Let's search 14 crystals of three elements for one whose density comes to 9.9 g/cm³, within 0.2 g/cm³, calculating one candidate at a time with AM05 in VASP.

The table gives the mean atomic mass for all the candidates, known beforehand.

| candidate | structure | mean atomic mass (u) |
|---|---|---|
| AlGa2As3 | I-4m2 | 65.20 |
| In2AsN | P3m1 | 79.64 |
| Sn2SeS | P4/mmm | 87.11 |
| Mo2Si3Ge | Amm2 | 58.13 |
| Pd2SiGe | P4/mmm | 78.39 |
| Hg2SeS | P-4m2 | 128.05 |
| GaFe2Co | F-43m | 60.09 |
| MgCN2 | R-3m | 16.08 |
| Cs2SnCl6 | Fm-3m | 66.36 |
| In7Au4Sb | P-43m | 142.78 |
| AgSbSe2 | P3m1 | 96.89 |
| In4NiCu7 | P-3m1 | 80.23 |
| LaH2F | P6/mmm | 39.98 |
| GaInP2 | P-4m2 | 61.62 |

Here is what guides the choice: among crystals of three elements, a higher mean atomic mass mostly goes with a higher density, going by earlier results.

1. The search opens with In4NiCu7, with a density of 9.3 g/cm³.
2. Below the target. Next is Sn2SeS, whose mean atomic mass is higher at 87.11 u, giving 5.7 g/cm³.
3. So Sn2SeS is a step the wrong way, which tells us there's more to this than the mean atomic mass. To bring the value up, I chose In7Au4Sb, whose mean atomic mass is higher at 142.78 u. Its result was 10.0 g/cm³.

So the search is over, since this crystal is the one being looked for.